The question here is which of 12 crystals of space group Amm2 has an effective electron mass of 0.89 mₑ, to within 0.06 mₑ. I calculated the effective electron mass of the candidates one after another with PBEsol, using SIESTA. I took the crystal structures from earlier relaxations performed with r2SCAN.

Table 1 lists the band gap of each candidate, taken from earlier calculations.

```
candidate	band gap (eV)
Ca2TaBiO6	3.29
Ba3HfTi2O9	2.50
Ca8Bi3AsO2	1.00
Sr2HfTiO6	2.49
NaTaO3	2.20
CrMoO6	1.57
In12FeOs3	0.34
K3TaNb2O9	1.89
BaSn2PbO6	0.86
HfTiAl4O10	3.17
Sr2TaBiO6	3.47
NaNbO3	1.99
```

Within crystals of space group Amm2, earlier calculations show that the effective electron mass mostly rises together with the band gap, such that a larger band gap means a larger effective electron mass. The search followed this trend.

1. I started the search with Ca8Bi3AsO2, whose effective electron mass came out as 0.21 mₑ.
2. This is too low, so I turned to a crystal with a larger band gap: CrMoO6, whose band gap is 1.57 eV. It gave 0.90 mₑ.

This agrees with 0.89 mₑ within the tolerance, so no further candidates needed to be examined.